Picking out one of the crystals that contain scandium with a given effective hole mass

Among 10 crystals that contain scandium, which one has an effective hole mass of 0.72 mₑ, within 0.04 mₑ? We calculate the effective hole mass one candidate at a time with rVV10 in the unnamed plane-wave code. From earlier calculations we already know the band gap of each candidate, which is listed here:

```
candidate      structure  band gap (eV)
ScSbTe2Se            R3m          0.793
ScGeSbS4             R3m          0.369
ScGeSnSbSe2S3       P3m1          0.607
Sc2TeSe2             R3m          0.423
Sc2Ge2S5           P-3m1          1.079
Sc3BiTe2Se4           Cm          0.842
Sc3GeSbSe7          P3m1          0.844
ScInTe3           Cmc2_1          0.296
ScGaBN3             Amm2          0.854
Sc2Ge2SeS4          P3m1          0.990
```

So, going by earlier results for crystals that contain scandium, a larger band gap mostly means a larger effective hole mass, and that is how the candidate is chosen.

Our first pick is ScSbTe2Se. It comes out at 0.24 mₑ.

Since that is too low, Sc2Ge2SeS4, with a larger band gap of 0.990 eV, is next. Result: 0.72 mₑ.

So this is the crystal we were looking for.